This part of the report searches 13 crystals that contain boron for one with a maximum zone-centre phonon frequency without LO shift of 692.66 cm⁻¹, within 30.00 cm⁻¹, and the maximum zone-centre phonon frequency without LO shift of each candidate is calculated in turn with r2SCAN in the unnamed code. The table below gives the mean nearest-neighbour distance for each candidate, taken from earlier calculations.

| candidate | structure | mean nearest-neighbour distance (Å) |
|---|---|---|
| CuBSe2 | I-42d | 2.16 |
| Sc3InB | Pm-3m | 2.53 |
| MoB4 | Immm | 1.86 |
| TaB | rock salt | 2.29 |
| InBP2 | R-3m | 2.38 |
| Ga3B2Sb5 | R3m | 2.44 |
| Sc3AlBN5 | Cm | 1.87 |
| Al2GaB2As5 | Imm2 | 2.29 |
| AlInBP3 | Cm | 2.15 |
| VB2 | P6/mmm | 1.91 |
| BaScBO3F2 | P-62c | 1.81 |
| AlBSb2 | P3m1 | 2.41 |
| In3BN4 | P-43m | 1.84 |

Since earlier results for crystals that contain boron show that a larger mean nearest-neighbour distance generally comes with a lower maximum zone-centre phonon frequency without LO shift, this was used as a guide in the search. The first calculation was done for TaB, and the result is 589.81 cm⁻¹. Since the result is too low, I chose a crystal with a smaller mean nearest-neighbour distance next, namely CuBSe2 (2.16 Å), and it gives 578.62 cm⁻¹. This does not fit the rule of thumb, since the result for CuBSe2 is further from the target, which means that more than the mean nearest-neighbour distance is involved, and the search continues. Since the result is too low, I chose a crystal with a smaller mean nearest-neighbour distance next, namely AlInBP3 (2.15 Å), and it gives 677.68 cm⁻¹. That is within the tolerance, which identifies this crystal as the one being searched for.